**Tuning the maximum zone-centre phonon frequency without LO shift of GaAlN2 (P3m1) through the strain along [11-20] under uniaxial stress**

To find the strain along [11-20] under uniaxial stress at which GaAlN2 (P3m1) attains a maximum zone-centre phonon frequency without LO shift of 694 cm⁻¹, within 1 cm⁻¹, we performed a series of PBEsol calculations with VASP. Since runs are possible only at -1, 0, +1 and +2 %, the answer is restricted to these values.

The first calculation, at +1 %, gives 697 cm⁻¹. This value is too high, and since a single run does not show in which direction to proceed, a second calculation was performed at -1 %, giving 703 cm⁻¹. From a linear estimate through the previous two runs, the target should lie at about +2.0 %. The closest setting that can be used is +2 %, and it gives 694 cm⁻¹. The result is thus within the tolerance, and the search concluded after three runs in total.